Using r2SCAN+rVV10 in VASP 6.6.1, I went through 11 crystals of three elements one at a time to find one with a band gap of 0.51 eV, allowing 0.10 eV. Before these runs, the structures had already been relaxed with PBEsol. The mean atomic mass of each candidate was already known and is listed below.

| candidate | structure | mean atomic mass (u) |
|---|---|---|
| HfBe2Co | Heusler | 64 |
| Ru6WMo | P-6m2 | 111 |
| SrSnS3 | Pnma | 61 |
| AlGa5Sb6 | P3m1 | 92 |
| NaNO3 | R-3c | 17 |
| Zr4HfO10 | R-3m | 47 |
| ZrSiO4 | Cmmm | 31 |
| Nb4C3N | Pm-3m | 53 |
| TaFeO4 | I-4m2 | 50 |
| ZrIrSi3 | I4mm | 74 |
| LaIn2Ni | Cmmm | 107 |

In earlier results for crystals of three elements, the band gap was mostly smaller when the mean atomic mass was higher, which I used to pick the next candidate.

First I calculated LaIn2Ni. Its band gap was 0.00 eV. The result was below the target, so the next candidate needed a lower mean atomic mass. I chose AlGa5Sb6 (92 u), which gave 0.45 eV. With 0.45 eV, AlGa5Sb6 met the target, and I stopped there after two runs.